**Screening crystals that contain scandium for a given maximum zone-centre phonon frequency without LO shift**

Among 10 crystals that contain scandium, which one has a maximum zone-centre phonon frequency without LO shift of 260.31 cm⁻¹, within 20.00 cm⁻¹? PBEsol calculations in VASP are run for one candidate at a time. Known bulk modulus, taken from earlier calculations, per candidate:

| candidate | structure | bulk modulus (GPa) |
|---|---|---|
| ScAg2AsS4 | P2/m | 86.71 |
| Sc2GaInSe6 | R3 | 69.21 |
| ScCdSbS | R3m | 44.95 |
| ScCo2Si2 | I4/mmm | 171.34 |
| YScO3 | R-3 | 163.98 |
| ScNiAs | half-Heusler | 129.09 |
| Sc2GaN3 | I4/mmm | 210.02 |
| ScAgO2 | R-3m | 137.08 |
| BaSc2TiO6 | Imm2 | 136.95 |
| ScGaAsP | R3m | 65.73 |

Trend for crystals that contain scandium: higher bulk modulus, mostly higher maximum zone-centre phonon frequency without LO shift. Used to guide the search.

1. The first candidate is Sc2GaN3. Its maximum zone-centre phonon frequency without LO shift is 647.43 cm⁻¹.
2. This is too high. The next candidate is ScAg2AsS4, whose bulk modulus is lower, at 86.71 GPa. It gives 296.08 cm⁻¹.
3. A straight line through the last two results puts the target at a bulk modulus of about 74.16 GPa. Of the candidates left, Sc2GaInSe6 comes nearest, with 69.21 GPa. It gives 248.87 cm⁻¹.

This is the crystal searched for. The search ends.